The task is to find which of 11 crystals of space group P-6m2 has a band gap of 4.83 eV, within 0.20 eV. The band gap is calculated for one candidate at a time, with r2SCAN in the unnamed code.

Known values of the mean atomic mass for the candidates are these.

| candidate | mean atomic mass (u) |
|---|---|
| RbCdCO3F | 40 |
| MoS2 | 53 |
| MoTe2 | 117 |
| Mn3Sb2 | 82 |
| BN | 12 |
| WC | 98 |
| Al2O3 | 20 |
| BAs | 43 |
| WSe2 | 114 |
| MoP | 63 |
| GaSe | 74 |

Earlier results cover crystals of space group P-6m2. In them, a smaller band gap usually accompanies a higher mean atomic mass. That trend guides which candidate comes next.

1. A first calculation for MoTe2 gives 1.08 eV.
2. That is too low. The next candidate has a lower mean atomic mass. It is BAs, with a mean atomic mass of 43 u. It gives 0.82 eV.
3. For BAs, the value went the wrong way. The rule of thumb failed here. The mean atomic mass alone does not decide. The search continues. To raise the result, a candidate with a lower mean atomic mass was selected, namely BN (12 u). It gave 4.95 eV.

It matches the target of 4.83 eV. The search stops after three runs.